A crystal with a defect formation energy of 3.258 eV, within 0.200 eV, was sought among 11 gallium vacancies. The defect formation energy was calculated for one candidate after another with PET-OMat-S in UPET. For each candidate the outward shift of the neighbours was known beforehand from earlier calculations, as shown in the following table.

\begin{tabular}{lrrr}
\hline
candidate & crystal structure & defect & mean outward shift of neighbours (Å) \\
\hline
AlGa5Sb2As4 & Cm & Ga vacancy (site 4 of 5), cell of 23 atoms & -0.126 \\
Ga6Sb2As3P & P3m1 & Ga vacancy (site 2 of 6), cell of 35 atoms & -0.379 \\
GaAlP2 & Pmn2\_1 & Ga vacancy, cell of 31 atoms & -0.086 \\
Al2GaInN4 & I-4 & Ga vacancy, cell of 39 atoms & 0.268 \\
GaAuO2 & P6\_3/mmc & Ga vacancy, cell of 31 atoms & 0.116 \\
SrGa2Se4 & Cccm & Ga vacancy, cell of 27 atoms & -0.171 \\
ZnGa2Te4 & I-4 & Ga vacancy (site 1 of 2), cell of 34 atoms & -0.267 \\
AlGa4InN6 & Cm & Ga vacancy (site 4 of 4), cell of 35 atoms & 0.206 \\
CaGa2 & P6\_3/mmc & Ga vacancy, cell of 23 atoms & -0.038 \\
Ga2SbP & P3m1 & Ga vacancy (next to 3 P and 1 Sb), cell of 35 atoms & -0.139 \\
AlGa4As4P & Cm & Ga vacancy (site 4 of 4), cell of 29 atoms & -0.142 \\
\hline
\end{tabular}

In the search, use was made of earlier results for gallium vacancies, which show that a higher defect formation energy is mostly found together with a larger outward shift of the neighbours. The first candidate taken was the Ga vacancy in AlGa4As4P, and its defect formation energy came out as 3.589 eV. The result exceeded the target, and the Ga vacancy in SrGa2Se4, whose outward shift of the neighbours was -0.171 Å, was chosen for its smaller outward shift of the neighbours. It gave 3.393 eV. The tolerance is met, so this is the crystal that was being looked for.